### Screening crystals of space group P-1 for a target volume per atom

The question here is which of 10 crystals of space group P-1 has a volume per atom of 11.156 Å³, within 0.300 Å³. The volume per atom is calculated one candidate at a time with PBE in GPAW 26.7.0. The following table lists the candidates together with their known mean atomic mass.

```json
[
  {"candidate": "SiGeSn2O8", "mean atomic mass (u)": 38.8},
  {"candidate": "Al2SnO5", "mean atomic mass (u)": 31.6},
  {"candidate": "AgSiF6", "mean atomic mass (u)": 31.2},
  {"candidate": "NaZnP2HO7", "mean atomic mass (u)": 21.9},
  {"candidate": "CaZnPt2F12", "mean atomic mass (u)": 45.2},
  {"candidate": "AgGeF6", "mean atomic mass (u)": 36.8},
  {"candidate": "AgPbF6", "mean atomic mass (u)": 53.6},
  {"candidate": "AgSnF6", "mean atomic mass (u)": 42.6},
  {"candidate": "MnAlO3", "mean atomic mass (u)": 26.0},
  {"candidate": "TiWMoSnS8", "mean atomic mass (u)": 58.6}
]
```

For crystals of space group P-1, previous results indicate that the volume per atom is mostly larger where the mean atomic mass is higher. This trend is used to choose candidates. We start with AgSiF6, which gives 13.451 Å³. To bring the value down, we go to a lower mean atomic mass. The candidate NaZnP2HO7, at 21.9 u, gives 11.381 Å³. This crystal is the one sought, and the search ends with two runs in total.